The question to be answered is which of 10 crystals of space group I4/mmm has a mean nearest-neighbour distance of 2.596 Å, within 0.020 Å. The mean nearest-neighbour distance is calculated for one candidate at a time with revTPSS in VASP.

The mean atomic mass of each candidate is already known and is listed below.

```
candidate  mean atomic mass (u)
Hf2Au                     184.7
Ga4Pt                      94.8
NbW2                      153.5
SnPb4Se5                  134.2
MoSi2                      50.7
Sc3In2N5                   43.5
HfAl3                      64.9
SnPb4S5                   110.8
SrPd2Sb2                  108.8
SnPb4Te5                  158.6
```

Among crystals of space group I4/mmm, a higher mean atomic mass has mostly been found to go with a larger mean nearest-neighbour distance. The choice of candidates is guided accordingly.

The first candidate is SnPb4Te5, and its mean nearest-neighbour distance is found to be 3.211 Å. As the result is too high, MoSi2 is taken next, its mean atomic mass of 50.7 u being lower. The calculation gives 2.594 Å. The crystal sought has thus been found, after two runs.